To find which of 13 crystals that contain cobalt reaches a formation energy of −1.27 eV/atom within 0.03 eV/atom, candidates are calculated in turn with PBEsol in GPAW. Each candidate's mean atomic mass, which is already available, is given in the table below.

| candidate | mean atomic mass (u) |
|---|---|
| Al2Co5Cu3 (Pm) | 54 |
| CdCoS2 (R3m) | 59 |
| AlCo (P2_13) | 43 |
| CrFeCoCu (F-43m) | 58 |
| MgCo2O3 (Cmc2_1) | 32 |
| Co2NiRuSi8 (P4/mmm) | 42 |
| CoNi2Sn2S2 (C2/m) | 68 |
| CoNiSn2 (P6/mmm) | 89 |
| CoNiMo (I4mm) | 71 |
| Al2CoRu (P4/mmm) | 53 |
| CoCuSn (P6_3/mmc) | 80 |
| NbCo2SbS2 (Pmn2_1) | 66 |
| Co2NiSi6 (Cmcm) | 38 |

In earlier results for crystals that contain cobalt, candidates with a higher mean atomic mass have mostly had a higher formation energy. This is used here to narrow the choice.

Starting with Al2CoRu, we obtain −0.60 eV/atom. As the result exceeds the target, we turn to a crystal with a lower mean atomic mass, namely MgCo2O3 (32 u), which yields −1.27 eV/atom. This crystal is therefore the one that was looked for, and the search ends here.